**Matching a target minimum direct gap of ZnS (P6_3mc) through adjustment of the strain along [0001] under uniaxial stress**

The aim is to determine the strain along [0001] under uniaxial stress at which the minimum direct gap of ZnS (P6_3mc) reaches 3.274 eV to within 0.008 eV. The question is addressed through calculations with LAK in VASP 6.6.1. The crystal structures used in these calculations had previously been relaxed with PBEsol. Runs were possible at -1, 0, +1 and +2 % only, and the discussion below is confined to these settings.

Beginning at 0 %, the first run returns 3.342 eV.

This value is above the target, and a single run does not reveal in which direction the setting should change. A second calculation is therefore made at +1 %, giving 3.279 eV. This is sufficiently close to the target value of 3.274 eV, and the search ends here.